The goal is to find, among 10 films with (11-20) faces, a crystal whose surface energy is 1.66 J/m² to within 0.06 J/m². The surface energy was computed with SevenNet-l3i5 in SevenNet, candidate by candidate. For each candidate, the mean nearest-neighbour distance is already available from earlier calculations:

```
candidate        crystal structure    film  mean nearest-neighbour distance (Å)
NaYbS2(11-20)                 R-3m   3.9 Å                                2.664
GaAlAs2(11-20)                 R3m  10.0 Å                                2.462
SiGe2C(11-20)                 P3m1   3.6 Å                                2.040
In3Sb2As(11-20)               P3m1   4.5 Å                                2.757
NbB2(11-20)                 P6/mmm   7.7 Å                                1.979
MnFeSeS(11-20)                 R3m   7.0 Å                                2.349
ScAlMgO4(11-20)                R3m   8.1 Å                                1.912
ZnCdNiSn(11-20)               P3m1   4.2 Å                                2.525
NbSiC2(11-20)                 P3m1   9.7 Å                                1.912
NiS(11-20)               NiAs type   6.8 Å                                2.217
```

Looking at earlier results for films with (11-20) faces, those with a larger mean nearest-neighbour distance tend to have a lower surface energy. I used that to pick candidates.

GaAlAs2(11-20) comes first, at 0.60 J/m².

The value falls short, so the search moves to a smaller mean nearest-neighbour distance. NbB2(11-20), with 1.979 Å, comes out at 2.00 J/m².

The linear estimate from the last two results is a mean nearest-neighbour distance of about 2.096 Å. SiGe2C(11-20) comes closest among those left, with 2.040 Å, and gives 0.77 J/m².

After three runs, I have to report that the search came up empty. The results and the search rule both point to a mean nearest-neighbour distance somewhere between 1.979 Å and 2.040 Å, and there's no untried candidate in that interval. NbB2(11-20)'s value of 2.00 J/m² was the nearest we got.